Which of 11 crystals that contain gallium has a minimum direct gap of 3.35 eV, to within 0.04 eV? We calculate the minimum direct gap with HSE06@PBE in GPAW, one candidate at a time. Before these calculations, the structures were relaxed with a different method, r2SCAN. We start from the mean atomic mass of the candidates, known in advance and given in the following table.

```
candidate	structure	mean atomic mass (u)
Al3Ga2In3N8	Pm	42
GaAlAs2	Pmc2_1	62
AlGa5As6	Cm	69
AlGaIn6N8	P3m1	56
Ga3InP4	I-42m	56
AlGaS3	Cc	39
Al3Ga2InP6	P31m	43
Al2Ga2InAs5	Cm	68
GaAgSe2	I-42d	84
Al2Ga2As3P	P-4m2	56
AlGa2AsP2	P3m1	51
```

Earlier results for crystals that contain gallium show that those with a higher mean atomic mass mostly have a smaller minimum direct gap. We use this to guide the choice.

Our first candidate, Al3Ga2In3N8, has a minimum direct gap of 2.27 eV.

The value lies below the target. Moving to a lower mean atomic mass, we calculate AlGaS3, whose mean atomic mass is 39 u, and get 3.35 eV.

The search is finished, since this crystal comes close enough to 3.35 eV. It took two runs.